Which biaxial strain in the (001) plane gives Al3AsP2 (Imm2) a mean nearest-neighbour distance of 2.400 Å? A result within 0.001 Å counts as a hit. Runs are made with GFN1-xTB in tblite 0.8.0. Only a fixed set of settings is available. These are 0, +0.8, +1.6 and +2.4 %.

At 0 %, the first run gives 2.388 Å. Our value is too low. It is known that stretching a crystal usually moves its atoms apart. This points to +0.8 % as the next setting. With +0.8 %, the value is 2.394 Å.

A straight line through the last two runs reaches the target at about +1.60 %. The nearest available setting is +1.6 %. It gives 2.400 Å. The value lies within the tolerance. We stop after three runs.